# The biaxial strain in the (11-20) plane at which Mg3HgSe2S2 (P3m1) reaches a target minimum direct gap

For Mg3HgSe2S2 (P3m1), we search for the biaxial strain in the (11-20) plane that brings the minimum direct gap to 1.52 eV. A result within 0.01 eV counts as a match. The method is r2SCAN, and the program is VASP. Only the following settings are possible for the runs: -3, -2, -1 and 0 %.

The first run is at 0 %. It gives 1.54 eV. The search started at one end of the range, and the result was too high. That leaves only the settings on one side. I chose -2 % for the next run. The result was 1.49 eV. A straight line through the last two runs reaches the target at about -0.8 %. The nearest setting we can use is -1 %. It gives 1.52 eV. That is close enough to the target of 1.52 eV. The search stops here.